Which pressure gives ZrHf3N2 (Amm2) the wanted volume per atom

The volume per atom of ZrHf3N2 (Amm2) was to be brought to 14.10 Å³, within 0.06 Å³, by choosing the pressure. Each run used PBEsol in GPAW. Runs were possible only at 0, 5, 10, 15 and 20 GPa.

A first calculation at 0 GPa returned 15.28 Å³.

The value so far was too high. Since pressure lowers the volume per atom, the next run used 10 GPa, which gave 14.62 Å³.

From a straight line through the last two points, the target lay at about 17.9 GPa. A run at the nearest available setting, 20 GPa, returned 14.07 Å³.

This was close enough to 14.10 Å³ to end the search. In total it took three runs.